**Finding a crystal with the wanted effective electron mass among crystals that contain oxygen**

To find which of 9 crystals that contain oxygen had an effective electron mass of 0.32 mₑ (tolerance 0.02 mₑ), I calculated the effective electron mass candidate by candidate using Quantum ESPRESSO 7.5 with vdW-DF3-opt1.

The table below lists the minimum direct gap of each candidate, taken from earlier calculations.

| candidate | structure | minimum direct gap (eV) |
|---|---|---|
| ScGaIn2O6 | P-6m2 | 1.9 |
| WO3 | P4/ncc | 1.2 |
| SnO2 | Pbca | 1.1 |
| Nb2O5 | C2/m | 2.9 |
| HfO2 | Pbca | 4.4 |
| GeO2 | Pbca | 1.8 |
| AlGaIn2O6 | P-6m2 | 2.1 |
| Ba3HfSn2O9 | P-3m1 | 2.7 |
| SrPtTeO6 | P312 | 2.3 |

Among crystals that contain oxygen, earlier results showed minimum direct gap and effective electron mass mostly rising together: a larger minimum direct gap usually meant a larger effective electron mass. This guided the choice.

1. The first candidate was GeO2, and its effective electron mass came out as 0.22 mₑ.
2. That was too low, so I took a crystal with a larger minimum direct gap next: AlGaIn2O6, with a minimum direct gap of 2.1 eV. It gave 0.23 mₑ.
3. The result was below the target, so the next candidate needed a larger minimum direct gap. I chose SrPtTeO6 (2.3 eV), which gave 0.73 mₑ.

After three runs, I stopped the search with nothing found. The target was 0.32 mₑ. The results and the search rule put the wanted minimum direct gap between 2.1 eV and 2.3 eV, and no candidate left untried had a minimum direct gap there. The nearest we got was AlGaIn2O6, with 0.23 mₑ.